## Crystals of space group Pnnm: identification of a crystal with a target maximum zone-centre phonon frequency without LO shift

Among 10 crystals of space group Pnnm, one with a maximum zone-centre phonon frequency without LO shift of 243.5 cm⁻¹ (tolerance 10.0 cm⁻¹) is sought. Each candidate is calculated in turn at the PBE level in VASP. Values of bulk modulus for each candidate, from earlier calculations, are listed below.

```
candidate  bulk modulus (GPa)
RuP2                      189
InS                        18
RuSb2                     117
OsAs2                     167
CuAuSn2                    75
RuAs2                     151
NiPb2                      47
WMoN2                     367
CaCl2                      22
OsP2                      212
```

The selection uses a trend from earlier results for crystals of space group Pnnm: where the bulk modulus is higher, the maximum zone-centre phonon frequency without LO shift is mostly higher. RuAs2 is calculated first and gives 293.0 cm⁻¹. Above target. Next is CuAuSn2, with a lower bulk modulus (75 GPa). Result: 195.6 cm⁻¹. A linear estimate from the last two results gives a bulk modulus of roughly 112 GPa. The closest remaining candidate is RuSb2 (117 GPa), with a result of 234.5 cm⁻¹. The crystal therefore matches the target, and no further candidates are needed.